## The formation energy of crystals that contain scandium: selecting a candidate with a desired value

The search covers 14 crystals that contain scandium, of which one with a formation energy of -3.3950 eV/atom, to within 0.1000 eV/atom, is required. Each candidate is calculated individually with LDA in VASP 6.6.1.

The table below lists the mean nearest-neighbour distance of each candidate, taken from earlier calculations.

| candidate | structure | mean nearest-neighbour distance (Å) |
|---|---|---|
| ScTi6Ta | P-6m2 | 2.83 |
| ScBiTe2Se | R3m | 2.87 |
| Sc2BC2 | I4/mmm | 1.76 |
| ScTaO4 | P-4m2 | 2.01 |
| Lu2ScGaSe6 | P-6m2 | 2.60 |
| Sc4Al2CuAg | P4/mmm | 2.85 |
| YScAlInO6 | R3 | 1.99 |
| CuScO2 | P4/mmm | 2.00 |
| ScBiSb2Te6 | Pm | 2.93 |
| LaSc3 | Cu3Au type | 3.28 |
| YScN2 | R-3m | 2.29 |
| ScZnAu6 | P4/mmm | 2.85 |
| ScAlO3 | R-3 | 1.91 |
| Sc2Ga2InN5 | R-3m | 2.17 |

Previous results for crystals that contain scandium indicate that the formation energy is mostly higher where the mean nearest-neighbour distance is larger. This relation informs the selection. The search begins with ScAlO3, whose formation energy is calculated to be -3.6685 eV/atom. Since the value falls short of the target, the next candidate should have a larger mean nearest-neighbour distance. The choice falls on CuScO2 (2.00 Å), which gives -2.1986 eV/atom. This result is too high, so a crystal with a smaller mean nearest-neighbour distance is taken next: YScAlInO6, with a mean nearest-neighbour distance of 1.99 Å. It gives -3.2501 eV/atom. The search concluded without a result after three runs. Taken together with the guiding criterion, the computed values indicate a mean nearest-neighbour distance between 1.91 Å and 1.99 Å for the sought crystal, but no untried candidate lies within that range. Of the crystals studied, YScAlInO6 came nearest, with -3.2501 eV/atom.